Using optB88-vdW in SIESTA, we looked for the pressure at which the density of NbP (I4_1md) equals 6.526 g/cm³ to within 0.020 g/cm³. The settings open to us are 0, 2.5, 5 and 7.5 GPa, and no runs are possible in between.

A first run at 7.5 GPa comes out at 6.578 g/cm³.

Our current value is too high. Physics points the way here: pressure raises the density. Following that, we moved to 5 GPa and obtained 6.498 g/cm³. The target of 6.526 g/cm³ lies between the results for 5 GPa and 7.5 GPa, two neighbouring settings, and neither is close enough to count. The search therefore ends with 5 GPa as the closest setting, at 6.498 g/cm³. Linear interpolation between the two results suggests the target would be reached at about 5.9 GPa.